# Which of the crystals of space group P-6m2 has the wanted elastic constant C11

Which of these 11 crystals of space group P-6m2 has an elastic constant C11 of 448 GPa, within 10 GPa? I answered this with PET-OMAD-S calculations in UPET, one candidate after another. The mean nearest-neighbour distance of each candidate is known from earlier calculations:

| candidate | mean nearest-neighbour distance (Å) |
|---|---|
| ScTi6Mo | 2.85 |
| LuMg6Hf | 3.13 |
| NiPtRu2 | 2.57 |
| Mo2BAs | 2.34 |
| NaCa6LiN2 | 2.63 |
| BaAlSi | 2.83 |
| Hf3MoN4 | 2.20 |
| Ti4AlInN2 | 2.27 |
| WMo3N4 | 2.14 |
| Zr2Ti3Nb | 2.77 |
| Pd2BiAs | 2.68 |

Among crystals of space group P-6m2, a larger mean nearest-neighbour distance has mostly gone with a lower elastic constant C11 in earlier results, so I let that guide which candidate to try.

My first calculation is for WMo3N4. The result is 560 GPa.

Too high, so I move to a larger mean nearest-neighbour distance and pick Mo2BAs (2.34 Å). The result is 337 GPa.

Drawing a straight line through the two most recent results, the target corresponds to a mean nearest-neighbour distance of roughly 2.24 Å. Of the candidates left, Ti4AlInN2 (2.27 Å) is nearest, and its result is 260 GPa.

Ti4AlInN2 did not behave as the rule of thumb predicts and moved the value away from the target. I conclude that the mean nearest-neighbour distance is not everything and continue. To bring the value up I go to a smaller mean nearest-neighbour distance: Hf3MoN4 at 2.20 Å gives 448 GPa.

The result for Hf3MoN4 is 448 GPa, which meets the target. In total I made four runs.